I ask which of 8 crystals of space group I-4m2 has a minimum direct gap of 1.4 eV, within 0.3 eV, and calculate the minimum direct gap for one candidate at a time with HISS in the unnamed plane-wave code. I list the volume per atom of each candidate as found in earlier calculations.

\begin{tabular}{lr}
\hline
candidate & volume per atom (Å³) \\
\hline
MgHg4Se5 & 28.26 \\
MgHg4Te5 & 34.38 \\
MgHg4S5 & 24.79 \\
Hf2SiGeO8 & 11.08 \\
Ti2SiGeO8 & 9.83 \\
Zr2SiGeO8 & 11.18 \\
Be4CdTe5 & 24.47 \\
SiGeSn2O8 & 10.71 \\
\hline
\end{tabular}

In earlier results for crystals of space group I-4m2, crystals with a larger volume per atom mostly had a smaller minimum direct gap. I rely on this when picking the next candidate.

Beginning with Hf2SiGeO8, I get 8.2 eV. To bring the value down I take MgHg4Te5, whose volume per atom of 34.38 Å³ is larger. It yields 0.8 eV. The value falls short of the target. Next comes MgHg4S5, with a smaller volume per atom of 24.79 Å³, and it gives 1.4 eV. With this result the crystal matches the target, and I stop.